**Picking one of the crystals that contain potassium to match a Debye temperature**

Which of these 15 crystals that contain potassium reaches a Debye temperature of 293.88 K, to within 10.00 K? Candidates were calculated one by one, r2SCAN in the unnamed code. Each candidate already has a calculated mean nearest-neighbour distance from earlier work. These are the values:

\begin{tabular}{lr}
\hline
candidate & mean nearest-neighbour distance (Å) \\
\hline
K2TaVO6 (Fm-3m) & 2.0743 \\
KPdF3 (cubic perovskite) & 2.2942 \\
K4CdAsP (R3m) & 2.9476 \\
KZnF3 (cubic perovskite) & 2.1908 \\
ThK2F6 (P-62m) & 2.4062 \\
K2AlInTe4 (I-42m) & 2.9161 \\
KLaSn2O6 (P4/mmm) & 2.1832 \\
KMnF3 (cubic perovskite) & 2.2610 \\
KMgBi (P4/nmm) & 3.2200 \\
KBiO2 (R-3m) & 2.5182 \\
K4IBr2Cl (I4/mmm) & 3.4874 \\
Rb2KTa2NbO9 (P3m1) & 2.0946 \\
RbKSn2O3 (R-3m) & 2.3231 \\
KAg2Cl3 (Immm) & 2.7566 \\
K4ICl3 (Pm-3m) & 3.2772 \\
\hline
\end{tabular}

For crystals that contain potassium, previous results show a trend: larger mean nearest-neighbour distance, mostly lower Debye temperature. The choice of candidates follows it.

The first run, for KLaSn2O6, gives 540.56 K.

Too high. Moving to a larger mean nearest-neighbour distance, I ran K4CdAsP (mean nearest-neighbour distance 2.9476 Å) and got 184.76 K.

Fitting a line through the last two results gives a mean nearest-neighbour distance of roughly 2.7132 Å. Of the remaining crystals, KAg2Cl3 comes closest with 2.7566 Å, and gives 165.75 K.

The rule of thumb fails for KAg2Cl3: its result is further from the target, so mean nearest-neighbour distance is not all that counts. Since the value is too low, a smaller mean nearest-neighbour distance is needed. RbKSn2O3, with 2.3231 Å, gives 274.08 K.

Linear estimate from the last two points: mean nearest-neighbour distance about 2.2439 Å. Nearest candidate left: KMnF3 at 2.2610 Å. Result: 412.04 K.

The result is too high. KPdF3, whose mean nearest-neighbour distance is 2.2942 Å and so larger, gives 294.86 K.

This crystal meets the target within the tolerance. Total: six runs.